Calculations with PET-OMat-S in UPET were used to find which of 13 crystals of space group Cm that contain carbon has a density of 6.34 g/cm³, within 0.10 g/cm³. We calculated one candidate at a time. For all candidates, the mean atomic mass is known in advance, as listed below.

```
candidate   mean atomic mass (u)
Si3Ge5C2                      47
Si3Ge6C                       53
TaSi2C3                       46
GeSn6C5                       70
Si2GeC                        35
SnC                           65
Ge5C7                         37
Si5SnPbC5                     44
Si4GePb2C5                    55
Si3Pb5C2                     114
Ta2NbW3C6                     90
HfTiSi8C10                    29
Si3Sn5C2                      70
```

The search is guided by a trend seen in earlier results for crystals of space group Cm that contain carbon. In these, a higher mean atomic mass is mostly accompanied by a higher density.

1. The first candidate was Si5SnPbC5, with a density of 5.35 g/cm³.
2. With the result below the target, we turned to Si3Ge6C, whose mean atomic mass of 53 u is higher. It yielded 4.41 g/cm³.
3. Contrary to the rule of thumb, Si3Ge6C moved the result away from the target. Factors other than the mean atomic mass must also play a part. With the result below the target, we turned to GeSn6C5, whose mean atomic mass of 70 u is higher. It yielded 6.40 g/cm³.

It is therefore the crystal that was looked for. The search required three runs.